We ask at which share of Se replaced by Te the bulk modulus of PbSe (rock salt) reaches 47.58 GPa, within 0.50 GPa, and answer with r2SCAN calculations in VASP. Here the calculation accepts only a few settings, namely 0, 25, 50, 75 and 100 %.

Our first setting is 0 %. It gives 53.38 GPa.
Our first choice is the setting at one end of the range, and the result is too high. Only one side is left to search. We continue with 25 %, which gives 50.41 GPa.
We fit a straight line to the last two runs and read off about 49 %. The run at 50 %, nearest to that, gives 47.79 GPa.
This result meets the target within the tolerance, and the search ends.